For PtSnSe4 (single layer), the biaxial strain in its plane that brings the mean nearest-neighbour distance to 2.565 Å within 0.001 Å was sought through calculations with PET-MAD-S 1.6 in UPET. Only the values 0, +0.75, +1.5 and +2.25 % can be sampled in the calculations.

Initially, a value of 2.558 Å was obtained at 0 %. The result up to this point was too low. This, together with the fact that stretching a crystal usually moves its atoms apart, led to +0.75 % being calculated next, and 2.564 Å was obtained. This lies within the tolerance, and the search was ended after two runs.